# WS2 (P6_3/mmc): finding the number of layers that gives the wanted band gap

Here the goal is a band gap of 1.27 eV for WS2 (P6_3/mmc), within 0.05 eV, and the setting to vary is number of layers. All runs use LDA in PySCF. For the structures themselves, a prior relaxation with rev-vdW-DF2 was used. Keep in mind that calculations could only be done for 1, 2, 3 and 5 layers.

First try: 3 layers, which gives 1.02 eV.
Since the value is too low and a single point gives no direction, I tried 5 layers next, which gives 0.89 eV.
Moving that way didn't help, so the run goes to 2 layers instead. It gives 1.24 eV.
That matches 1.27 eV within tolerance, so the search is done.